# Finding the biaxial strain in the (001) plane at which ZrHfO4 (I-4m2) reaches a target volume per atom

The aim is to find the biaxial strain in the (001) plane at which ZrHfO4 (I-4m2) has a volume per atom of 14.16 Å³, to within 0.02 Å³. The runs use PBEsol in VASP. Only a fixed set of settings can be run here: -1.5, 0, +1.5 and +3 %.

The first run, at 0 %, gives 13.99 Å³.

We are too low at the moment. Since stretching a crystal usually gives it more volume, +1.5 % is the sensible next step. It comes out at 14.15 Å³.

That matches 14.16 Å³ within the tolerance, so no more runs are needed.